**Identifying a crystal with a prescribed band gap among crystals of three elements**

To find a crystal among 14 crystals of three elements whose band gap equals 2.6 eV within 0.2 eV, we calculated the band gap candidate by candidate using LAK in VASP. Prior to these calculations, the crystal structures were relaxed with HSE06.

The table below gives the known mean atomic mass for every candidate.

| candidate | structure | mean atomic mass (u) |
|---|---|---|
| GaSiO3 | P-31m | 29.16 |
| K5Li3O4 | P-43m | 23.36 |
| ZrGeO4 | I4_1/a | 37.98 |
| NbAlO4 | C2/m | 30.65 |
| SrTiO3 | I4/mcm | 36.70 |
| CuBiS2 | I-42d | 84.16 |
| CuSbS2 | Pnma | 62.36 |
| LiTaSe3 | R3c | 84.96 |
| Cd2SnO4 | Pbam | 58.22 |
| Sc2GaN3 | C2/c | 33.61 |
| Pb7Se2S5 | C2/m | 126.33 |
| CuInS2 | I-42d | 60.62 |
| TiSi3O8 | P3m1 | 21.68 |
| ScGaN2 | R-3m | 35.67 |

Earlier results for crystals of three elements show that those with a higher mean atomic mass mostly have a smaller band gap, and this trend guided the choice among the candidates. We began with LiTaSe3, for which the calculation yields 1.2 eV. This is below the target, so we turned to a crystal with a lower mean atomic mass, namely Cd2SnO4 (58.22 u), which gives 1.4 eV. As the value lies below the target, the search continued with SrTiO3, which has a lower mean atomic mass of 36.70 u and gives 2.5 eV. This candidate is accordingly the crystal in question, which brought the search to an end.